Goal: find the thickness of a film with (10-10) faces at which the ionisation energy of ZnS (P6_3mc) reaches 6.068 eV, within 0.001 eV. Calculations with r2SCAN in the unnamed plane-wave code. Geometry came from a prior PBE relaxation. The available settings are 6.7, 10, 13.3 and 16.7 Å, and no others can be run.

The starting run, at 13.3 Å, yields 6.071 eV.

Too high, and the direction is not yet known. Second run at 6.7 Å: 6.191 eV.

Direction reversed. Run at 16.7 Å returns 6.068 eV.

That meets the target of 6.068 eV within tolerance. Search closed after three runs.